Using PBEsol in the unnamed plane-wave code, we look for the strain along [010] under uniaxial stress that brings the transverse strain of IrWO5 (Amm2) to −0.24 %, within 0.03 %. Keep in mind that the settings are fixed in advance. Only -2, -1, +1 and +2 % can be used.

The search begins with a run at +1 %, which gives −0.17 %.

We know that a crystal that is stretched in one direction usually shrinks across it. With the current value too high, this points to +2 % as the next setting, which gives −0.33 %.

Since +1 % and +2 % are neighbours and their results bracket −0.24 % without either being close enough, no setting satisfies the tolerance. We report +1 % as the closest, with −0.17 %, and note that linear interpolation gives about +1.4 % for the target.